The biaxial strain in its plane is sought at which the film height of NiPS3 (single layer) comes to 2.918 Å (tolerance 0.006 Å). Method: PET-OMAD-S in UPET 0.3.1. The available settings are 0, +1.5, +3 and +4.5 %, and no others.

A first run at +3 % yields 2.833 Å. Too low, so a probe at 0 % follows and gives 2.914 Å. This lies within the tolerance. Done after two runs.